Crystals of three elements screened for minimum optical phonon frequency

I used SevenNet-0 in SevenNet to find which of 10 crystals of three elements reaches a minimum optical phonon frequency of 70.6 cm⁻¹. The tolerance was 5.0 cm⁻¹, and each run covered one candidate.

Earlier calculations give the bulk modulus of each candidate. Here they are:

| candidate | bulk modulus (GPa) |
|---|---|
| In5As2P3 (I-4m2) | 53 |
| TiAl8Co4 (I4/mmm) | 132 |
| Ca3PbF8 (Pm-3m) | 74 |
| VMnNi6 (Pmm2) | 186 |
| Si2Ge2Sn (Cm) | 57 |
| NiPtSi (half-Heusler) | 184 |
| HfTiN2 (P-6m2) | 279 |
| ScTaCo2 (P4/mmm) | 148 |
| Mg10GaBi (C2) | 37 |
| HfNb5N6 (C2/m) | 303 |

Among crystals of three elements, a higher bulk modulus mostly goes with a higher minimum optical phonon frequency. That is what earlier results show. It guided my choice here.

1. I started with NiPtSi, which gives 187.3 cm⁻¹.
2. The result is above the target. I moved to a crystal with a lower bulk modulus, Mg10GaBi with 37 GPa. It comes out at 41.6 cm⁻¹.
3. Joining the last two results with a straight line, the target falls at a bulk modulus of about 66 GPa. Of the remaining crystals, Ca3PbF8 is closest, at 74 GPa. It gives 74.7 cm⁻¹.

That settles it, after three runs in total.